Search over biaxial strain in the (0001) plane for a target volume per atom in Ta5Si3 (P6_3/mcm)

The task is to find the biaxial strain in the (0001) plane at which the volume per atom of Ta5Si3 (P6_3/mcm) reaches 15.970 Å³, within 0.050 Å³, using PBE calculations in VASP. The available settings were limited to -2, -1, 0, +1 and +2 %.

Starting at 0 %, the calculation gives 16.170 Å³. The value so far is too high. Since stretching a crystal usually gives it more volume, the next setting is −1 %, which gives 15.944 Å³. That result lies close enough to 15.970 Å³, so no further run is needed.